Screening crystals of space group P-3m1 that contain cobalt by elastic constant C13

Among 9 crystals of space group P-3m1 that contain cobalt, which one reaches an elastic constant C13 of 72.5 GPa, within 3.0 GPa? Calculations with MACE-MPA-0 in MACE 0.3.16 go through them one at a time.

For every candidate, earlier calculations provide the formation energy, listed below.

| candidate | formation energy (eV/atom) |
|---|---|
| CoNiSn2 | -0.10 |
| Fe3Co6Si2Ge | -0.29 |
| Rb4CoAuC4 | 0.11 |
| CoPt2Si6 | -0.43 |
| Co2PdSi6 | -0.39 |
| Mn3Ga2Co6Sn | -0.20 |
| Mn3Ga2Co6Ge | -0.26 |
| Al3Co | -0.17 |
| Mn3Ga2Co6Si | -0.32 |

In earlier results for crystals of space group P-3m1 that contain cobalt, a lower elastic constant C13 mostly came with a higher formation energy, so the formation energy serves as a guide.

For the first candidate, Mn3Ga2Co6Ge, the calculated elastic constant C13 is 79.6 GPa. Above target. Next is Al3Co, chosen for its higher formation energy (-0.17 eV/atom), and it gives 65.3 GPa. A linear estimate from the last two results points to a formation energy of about -0.22 eV/atom. The closest remaining candidate is Mn3Ga2Co6Sn (-0.20 eV/atom), which gives 77.8 GPa. The results so far, together with the search rule, narrow the wanted formation energy to between -0.20 eV/atom and -0.17 eV/atom. Unfortunately, no candidate left to try falls there, so the search ends here. The closest value we saw was 77.8 GPa, for Mn3Ga2Co6Sn.